## Selecting from crystals that contain zinc by target Young's modulus

Calculations with PET-MAD-S 1.6 in UPET 0.3.1 are run on one candidate at a time to find which of 13 crystals that contain zinc has a Young's modulus of 56.50 GPa, within 3.00 GPa.

Earlier calculations supply the volume per atom for the candidates, tabulated here.

| candidate | structure | volume per atom (Å³) |
|---|---|---|
| Zn6TeSe3S2 | Pm | 22.552 |
| ZnCdSe2 | Pmc2_1 | 25.644 |
| Li2ZnAl | F-43m | 14.737 |
| CaZn2Cu3 | Cmmm | 15.554 |
| MgZn2Hg3S6 | P3m1 | 23.261 |
| Zn2C | P4_2/mnm | 12.360 |
| MgZn3Sb2S | P4/mmm | 23.786 |
| ZnCd3Te3Se | R3m | 31.855 |
| MgHfZn4 | Pmma | 16.051 |
| MgZn6HgS8 | P3m1 | 20.725 |
| Zn3Cd4HgSe8 | Cm | 26.482 |
| NaLaZnCd3P4 | Pm | 22.335 |
| HfZn3AlGa2 | C2/c | 17.798 |

Among crystals that contain zinc, a larger volume per atom has mostly gone with a lower Young's modulus in earlier results. The choice follows this. The search starts with Li2ZnAl, which gives 96.36 GPa. As the value is above the target, MgZn6HgS8 is chosen next for its larger volume per atom of 20.725 Å³. It yields 72.25 GPa. A straight line through the last two results puts the target at a volume per atom of about 24.637 Å³. Of those left, MgZn3Sb2S comes nearest (23.786 Å³) and gives 55.12 GPa. MgZn3Sb2S meets the target with 55.12 GPa, after three runs.